Steering the mean nearest-neighbour distance of TiWO5 (Amm2) with the biaxial strain in the (001) plane

The mean nearest-neighbour distance of TiWO5 (Amm2) should come to 1.904 Å, within 0.003 Å. The question is which biaxial strain in the (001) plane achieves this, and r2SCAN calculations in VASP settle it. Runs were possible at a fixed set of values, namely -2.4, -1.2, 0, +1.2 and +2.4 %.

The search begins at -2.4 %, which gives 1.850 Å. So far the value is too low. Physics tells us that stretching a crystal usually moves its atoms apart. That points the search toward 0 %. The run there gives 1.883 Å. A straight line through the last two runs reaches the target at about +1.5 %. The nearest available setting is +1.2 %, which gives 1.895 Å. A linear estimate from the last two runs puts the target near +2.1 %. We run at +2.4 %, the nearest setting. The result is 1.906 Å. It lies within the tolerance of the target. No further run is needed.